## On the choice of pressure that gives In2CuSnO6 (P-6m2) a desired mean nearest-neighbour distance

The question here is at which pressure the mean nearest-neighbour distance of In2CuSnO6 (P-6m2) reaches 1.98 Å, within 0.01 Å, and calculations with r2SCAN in VASP are used to answer it. Only the settings 0, 5, 10 and 20 GPa are open to calculation, which means that the value in question has to be located within this fixed set.

We begin at 0 GPa, where the calculation gives 2.01 Å. It is known that pressure usually brings the atoms closer together. With the current value too high, this fixes the side on which the search must continue, and the run with 10 GPa returned 1.98 Å. This meets the target 1.98 Å within the tolerance, which concludes the search after two runs.